The goal is a lattice parameter a of 4.94 Å, within 0.02 Å, and the candidates are 9 crystals of space group R3. Calculations with revPBE in SIESTA are done for one candidate at a time.

The known mean atomic mass of all candidates is listed below.

```
candidate   mean atomic mass (u)
Li2NbSbO6                     32
BaCo2AsPO8                    38
NaLiTaNbO6                    40
TaCr3Si4                      56
AlGaIn2O6                     42
KLiTa2O6                      50
Na2TaNbO6                     42
LuGa3O6                       48
Ga3InO6                       42
```

Among crystals of space group R3, a higher mean atomic mass has mostly gone together with a larger lattice parameter a in earlier results, and the search uses this to choose the next candidate.

The search begins with LuGa3O6. Its lattice parameter a is 5.28 Å. The result is above the target. We therefore move to a crystal with a lower mean atomic mass, namely AlGaIn2O6 (42 u), which gives 5.32 Å. Against expectation, AlGaIn2O6 lies further from the target. The mean atomic mass alone does not decide the outcome, so the search goes on. Since the value is too high, the next choice is BaCo2AsPO8, with a lower mean atomic mass of 38 u. The result is 4.95 Å. The result lies within the tolerance, which makes this the crystal the search set out to find.